# Searching sheets that contain platinum for a target ionisation energy

The aim is an ionisation energy of 5.95 eV, within 0.03 eV, among 8 sheets that contain platinum. Each candidate gets its own PW91 calculation in SIESTA. From earlier runs, the band gap of each candidate is as follows.

| candidate | band gap (eV) |
|---|---|
| ZrPtSe4 | 0.8 |
| PtSe2 | 1.3 |
| PtSnSe4 | 1.4 |
| ZrHfPtS6 | 1.3 |
| PtS2 | 1.8 |
| HfPtSe4 | 0.9 |
| ZrTiPtS6 | 0.9 |
| PtTe2 | 0.7 |

Earlier results for sheets that contain platinum show that those with a larger band gap mostly have a higher ionisation energy. This guides the choice among the candidates.

For PtSe2, the first candidate, the calculated ionisation energy is 5.69 eV. Too low. Next is PtSnSe4, which has a larger band gap (1.4 eV), giving 5.95 eV. Found it. This crystal meets the tolerance after two runs.